Searching among crystals of space group Cmc2_1 for a target band gap

The question in this section is which of 9 crystals of space group Cmc2_1 has a band gap of 3.737 eV, to within 0.200 eV. The band gap was calculated one candidate at a time with LAK in VASP. Before these calculations, the structures were relaxed using a different method, PBEsol.

Below is a table of the candidates with their mean atomic mass, which is already known.

\begin{tabular}{lr}
\hline
candidate & mean atomic mass (u) \\
\hline
ZnCd2Te3 & 112.2 \\
BaNiF4 & 45.3 \\
BaCuF4 & 46.1 \\
MnS & 43.5 \\
ScTaO4 & 48.3 \\
NiPt3Si4 & 94.5 \\
Si2N2O & 20.0 \\
YAl2N3 & 30.8 \\
Ag2GeS3 & 64.1 \\
\hline
\end{tabular}

In earlier results for crystals of space group Cmc2_1, the mean atomic mass and the band gap mostly move in opposite directions, with a higher mean atomic mass going with a smaller band gap, and this guided the choice. For the first candidate, Ag2GeS3, the band gap is 1.161 eV. The value is below the target, so the next candidate has a lower mean atomic mass. This is Si2N2O (20.0 u), which gives 5.598 eV. Based on a straight line through the last two results, the mean atomic mass needed is about 38.5 u. The closest remaining candidate is MnS (43.5 u), giving 2.454 eV. The last two results give a linear estimate of about 33.9 u for the mean atomic mass. Among those left, YAl2N3 comes nearest at 30.8 u, and its result is 3.004 eV. The closest result obtained was 3.004 eV, for YAl2N3. According to the trend in the results and the guiding rule, a mean atomic mass between 20.0 u and 30.8 u would be needed, but no candidate left to try had a value in that range, and so the search was brought to an end at this point.